The transverse speed of sound of 14 crystals of space group R-3m is to be calculated with MEAM in LAMMPS, one candidate at a time, until one meets 3.263 km/s within 0.050 km/s. For each candidate, the mean atomic mass is already available, as shown in the following table.

| candidate | mean atomic mass (u) |
|---|---|
| CrCo3 | 57 |
| CoNi3 | 59 |
| MnCo3 | 58 |
| Li | 7 |
| MgAl | 26 |
| Mg | 24 |
| ZrAg | 100 |
| MnFeCo3Ni3 | 58 |
| Mn2Fe3Co3 | 57 |
| Cu3Pt2 | 116 |
| Ni4Pd | 68 |
| Fe4Ni | 56 |
| CuAg | 86 |
| CoCu | 61 |

For crystals of space group R-3m, earlier results indicate that the transverse speed of sound is mostly lower where the mean atomic mass is higher, and the search made use of this.

1. For the first candidate, MnCo3, the calculation gives 2.232 km/s.
2. This is too low, so a crystal with a lower mean atomic mass comes next: Mg, whose mean atomic mass is 24 u. It gives 3.281 km/s.

Its value matches the target of 3.263 km/s within the tolerance, so this crystal is the one the search was looking for.